Which biaxial strain in the (0001) plane gives AlAsO4 (P3_121) a minimum direct gap of 3.869 eV, within 0.010 eV? This is determined with PBE in CP2K. The crystal structures had been relaxed with PBEsol before these calculations. No settings other than 0, +1.5, +3 and +4.5 % are available for runs.

The first run, at +4.5 %, gives 3.849 eV.

Run one, at the limit of the range, gave too low a value, which leaves the settings on one side. Of these, +1.5 % is next and yields 3.949 eV.

Between +1.5 % and +4.5 % the target is crossed. The run at +3 % gives 3.901 eV.

Between the neighbouring settings +3 % and +4.5 % the result passes 3.869 eV without either coming within the tolerance. The nearest result is 3.849 eV, for +4.5 %. A straight line between the two gives the target at about +3.9 %.